### Search over strain along [11-20] under uniaxial stress for a set volume per atom in NbSiC2 (P3m1)

Target: a volume per atom of 12.139 Å³ for NbSiC2 (P3m1), within 0.010 Å³. The setting varied is strain along [11-20] under uniaxial stress, and each run uses PBEsol in Quantum ESPRESSO. No settings other than -2, -1, 0, +1 and +2 % are available for calculation.

The search starts at 0 %, which gives 12.075 Å³.

Because stretching a crystal usually gives it more volume, a value that is too low points towards +1 %. That setting yields 12.135 Å³. That is close enough to 12.139 Å³, and the search finishes here.